## Screening crystals with the zinc-blende structure for a set value of formation energy

Which of 8 crystals with the zinc-blende structure has a formation energy of 0.435 eV/atom, within 0.030 eV/atom? The formation energy is calculated with PBE+D3(BJ) in Quantum ESPRESSO, one candidate at a time.

Earlier calculations give the volume per atom for every candidate. The values are as follows.

```
candidate  volume per atom (Å³)
AlAs                       22.8
CdS                        25.2
ZnS                        19.3
HgS                        25.8
BiI                        51.2
CuSe                       19.8
InS                        30.2
ZnO                        12.0
```

Previous results for crystals with the zinc-blende structure relate the two properties. Those with a larger volume per atom mostly have a higher formation energy, and this directs the choice.

For the first candidate, CdS, the calculated formation energy is -0.683 eV/atom.

The result falls short of the target. The next candidate should have a larger volume per atom, and BiI, at 51.2 Å³, is chosen. It yields 0.426 eV/atom.

The target was 0.435 eV/atom. This crystal meets it within the tolerance, so the search stops here.